# Screening point defects in crystals that contain arsenic by change in volume per atom

Among 12 point defects in crystals that contain arsenic, we look for a change in volume per atom of 2.021 %, with a tolerance of 0.090 %. The change in volume per atom is calculated with SevenNet-l3i5 in SevenNet, one crystal after another. Earlier calculations give the distance to the site's neighbours for every candidate, as listed here.

```
candidate    crystal structure                                                               defect  mean distance to neighbours (Å)
Ga4As3P                   Amm2  Te-doped, −1.5% biaxial strain in the (001) plane, cell of 32 atoms                           2.6474
Al2Ga3As4P                 R3m                                                                25% S                           2.4667
GaAs               zinc blende                                                             6.25% Sb                           2.6847
GaInAs2                   P3m1                                           Al-doped, cell of 36 atoms                           2.5277
GaIn3Sb2As2                 Pm                                                             12.5% Sn                           2.9426
AlAs                  wurtzite                                           Zn-doped, cell of 36 atoms                           2.4974
Al2SbAs                  P-4m2                                           Se-doped, cell of 32 atoms                           2.6156
GaInSbAs                  P3m1                                           Ti-doped, cell of 36 atoms                           2.6324
CuAsS                     Pnma                                           Se-doped, cell of 24 atoms                           2.4276
Al6GaAs7                   R3m                                           Pb-doped, cell of 42 atoms                           2.7687
In2BAs2P                 I-4m2                                           Ge-doped, cell of 30 atoms                           2.6580
AlGaAsP                   Pmm2                                           Zn-doped, cell of 32 atoms                           2.4267
```

Among point defects in crystals that contain arsenic, a larger distance to the site's neighbours has in earlier results mostly gone with a larger change in volume per atom, and we use this to pick the next candidate.

1. First we calculate Zn-doped AlGaAsP and obtain -0.214 %.
2. This is too low, so we go to a crystal with a larger distance to the site's neighbours: Pb-doped Al6GaAs7, whose distance to the site's neighbours is 2.7687 Å. It gives 2.044 %.

This crystal is the one we were looking for.